Which of these 10 crystals of three elements has an effective hole mass of 0.425 mₑ, within 0.060 mₑ? We'll check them one by one, using PBE in Quantum ESPRESSO. Structures first, then these numbers. The structures were relaxed with LDA. We already know the band gap of each candidate from earlier calculations. Here they are.

| candidate | band gap (eV) |
|---|---|
| Sc2CdS4 (Ama2) | 1.81 |
| Li5AgCl6 (C2/m) | 3.81 |
| Ca4P2O (I4/mmm) | 1.15 |
| Al5GaN6 (P31m) | 3.93 |
| Sc2ZnO4 (spinel) | 3.16 |
| LiBeAs (P4/nmm) | 0.96 |
| TiRuO3 (R3c) | 0.32 |
| Ga2AsP (P3m1) | 1.17 |
| ZrHf3O8 (C2/m) | 3.96 |
| InAlN2 (P3m1) | 1.04 |

In crystals of three elements, earlier results link the two. A larger band gap mostly means a larger effective hole mass. We let that steer the choice. The first run is LiBeAs, and it gives 0.286 mₑ. That's below the target. We go for a larger band gap: Ca4P2O, with 1.15 eV. Result: 0.535 mₑ. That's above the target. We go for a smaller band gap: InAlN2, with 1.04 eV. Result: 0.439 mₑ. That matches 0.425 mₑ. This is the one. It took three runs.